The task in this exercise is to find the biaxial strain in the (100) plane that brings the density of TiPd (Pmma) to 8.298 g/cm³, to within 0.020 g/cm³, using PBEsol as implemented in VASP. Calculations are available only at the following settings: -1.2, 0, +1.2 and +2.4 %.

The first run, at 0 %, gives 8.501 g/cm³. The value so far is too high. Because stretching a crystal usually lowers its density, the next setting should lie on the side this indicates, so we try +1.2 %. It gives 8.397 g/cm³. A straight line through the last two runs reaches the target at about +2.3 %. The nearest available setting is +2.4 %, which gives 8.292 g/cm³. This is within the tolerance, so the search ends.